The runs below search 14 crystals of space group I-42m for one with an elastic constant C33 of 130 GPa, within 4 GPa. Candidates are taken in turn, and each is calculated with SevenNet-0 in SevenNet. The following table lists the candidates together with their formation energy, which earlier calculations had already provided.

\begin{tabular}{lr}
\hline
candidate & formation energy (eV/atom) \\
\hline
Li2HgSiTe4 & -0.46 \\
Na2CaSiO4 & -2.45 \\
Mg2GaAgS4 & -0.96 \\
ZnAg2SiS4 & -0.47 \\
ZnCu2PbS4 & -0.36 \\
Zn2InAgS4 & -0.61 \\
ZrHf2TiS8 & -1.32 \\
ZrZnCu2Se4 & -0.62 \\
Zr3HfS8 & -1.39 \\
ZrHf2TiSe8 & -1.11 \\
Ag2HgSiTe4 & -0.13 \\
Zn2InAgSe4 & -0.56 \\
HfZnCu2S4 & -0.77 \\
Zn2GaAgS4 & -0.65 \\
\hline
\end{tabular}

The choice of candidates followed a trend seen in earlier results for crystals of space group I-42m, where a higher formation energy mostly comes with a lower elastic constant C33.

A first calculation, for ZrHf2TiS8, returns 141 GPa.

To bring the value down, the search turns to ZrHf2TiSe8, which has a higher formation energy of -1.11 eV/atom. Its result is 127 GPa.

With this the search ended, since this crystal meets the target of 130 GPa, after two runs in total.